We look for the strain along [100] under uniaxial stress that brings the volume per atom of Mg2SiO4 (Pnma) to 10.345 Å³, with a tolerance of 0.010 Å³. The calculations use PBEsol as implemented in VASP. We can run calculations at -1.6, -0.8, 0, +0.8 and +1.6 %, and at no other settings.

The search begins at 0 %, with a result of 10.368 Å³. It is well established that stretching a crystal usually gives it more volume. With the current value too high, the sensible next choice is -0.8 %, and it yields 10.320 Å³. No available setting works here. The neighbouring settings -0.8 % and 0 % bracket the target of 10.345 Å³, yet both miss it by more than the tolerance. The closest result comes from 0 %, at 10.368 Å³. Drawing a straight line between the two results puts the target at roughly -0.38 %.